## Selecting from crystals of space group P3m1 by density

The target is a density of 4.51 g/cm³, within 0.20 g/cm³. The candidates are 10 crystals of space group P3m1. Each is calculated in turn with PBEsol in Quantum ESPRESSO 7.5. For every candidate, the mean atomic mass is already known. It is listed below.

| candidate | mean atomic mass (u) |
|---|---|
| Al2B2AsPN2 | 26 |
| AlIn5Cu3 | 88 |
| AlIn3SbAs3 | 90 |
| Al3SbAsP | 51 |
| HfTa3Al2C2 | 100 |
| Sc2AlInN4 | 36 |
| In3AsPN | 77 |
| InBAsP | 58 |
| Ni2BrN | 53 |
| FeGe2Te2Se | 89 |

For crystals of space group P3m1, mean atomic masses and densities mostly rise together in earlier results. So a higher mean atomic mass points to a higher density. The choice follows this rule. The search begins with AlIn3SbAs3. It gives 5.26 g/cm³. The value is too high. We choose In3AsPN, whose mean atomic mass is lower, at 77 u. It returns 5.67 g/cm³. This result of In3AsPN runs against the guide. So the mean atomic mass is not the only thing that counts. We go on with the search. Since the last result exceeded the target, InBAsP was tried next, as its mean atomic mass of 58 u was lower. It gave 5.05 g/cm³. The last two results define a straight line. It reaches the target at a mean atomic mass of roughly 41 u. The nearest candidate left is Sc2AlInN4, at 36 u, which gives 4.44 g/cm³. This crystal fits. The search is complete after four runs.